This section looks for the pressure that gives CuSbS2 (R3m) a density of 4.66 g/cm³, within 0.04 g/cm³. All runs use SevenNet-0 in SevenNet. Calculations are available only at 0, 2, 4 and 8 GPa.

The starting point is 4 GPa. There the value is 4.87 g/cm³.
A result that is too high calls for a change of setting. The change is chosen because pressure raises the density. 2 GPa is taken next. It yields 4.68 g/cm³.
This value is close enough to the target. The search is complete.